### Selecting from crystals that contain potassium by minimum direct gap

The aim is to find, among 10 crystals that contain potassium, one with a minimum direct gap of 4.01 eV, within 0.10 eV. Candidates are calculated one after another with PBEsol+D3(BJ) in GPAW 26.7.0. The structures come from an earlier relaxation with r2SCAN.

For each candidate, the mean atomic mass is already available:

```
candidate                 mean atomic mass (u)
CsKF2 (P4/mmm)                            52.5
K2GeSnCl6 (Pm)                            48.2
K5NaS3 (P-62m)                            35.0
K5LiS3 (P-62m)                            33.2
KIF4 (I4/mcm)                             40.3
KBrF4 (I4/mcm)                            32.5
KClF4 (I4/mcm)                            25.1
K2SnAs2 (Ibam)                            69.3
KGeI3 (cubic perovskite)                  98.5
KPH2SeO3 (Cm)                             24.9
```

Previous results for crystals that contain potassium suggest a link: a higher mean atomic mass mostly comes with a smaller minimum direct gap. The choice of candidates follows this.

The search starts with K2GeSnCl6, which gives 3.09 eV. That is too low, so the next candidate has a lower mean atomic mass: K5LiS3, with 33.2 u. It gives 1.66 eV. For K5LiS3 the value went the wrong way, contrary to the rule of thumb. The mean atomic mass alone does not decide the outcome, and the search continues. Since the value is too low, KPH2SeO3 is chosen next for its lower mean atomic mass, 24.9 u. It gives 3.97 eV. This is the crystal the search was aiming for.